Finding the share of Se replaced by P that gives Mg3ZnCd2Se6 (Cm) a set lattice parameter c

The aim is to find the share of Se replaced by P that gives Mg3ZnCd2Se6 (Cm) a lattice parameter c of 9.9985 Å, to within 0.0090 Å. We run calculations with LDA in SIESTA 5.4.2 to find it. The runs are limited to 0, 5.56, 8.33 and 16.67 %.

At 16.67 %, the first run gives 10.0584 Å.

The search started at one end of the range, and the result was too high. That leaves only the settings on one side. I chose 8.33 % for the next run. The result was 10.0034 Å.

So the target of 9.9985 Å is met within the tolerance. It took two runs.